We look for the biaxial strain in the (001) plane at which YPt3 (Cu3Au type) has a minimum optical phonon frequency of 119.88 cm⁻¹, within 2.00 cm⁻¹, and run PBEsol calculations in VASP 6.6.1 to find it. Runs exist only at the following settings: -1, 0, +1 and +2 %.

Starting at 0 %, the calculation gives 124.22 cm⁻¹. That is too high, and one run does not show which way to go, so a second run follows at +2 %. It gives 107.70 cm⁻¹.

Runs at 0 % and +2 % lie on either side of the target. The next run, at +1 % between them, returns 116.56 cm⁻¹. Between 0 % and +1 % the result passes the target of 119.88 cm⁻¹, but both values stay outside the tolerance and no further setting is available. The best result is 116.56 cm⁻¹, at +1 %. A straight line through the two results reaches the target at about +0.6 %.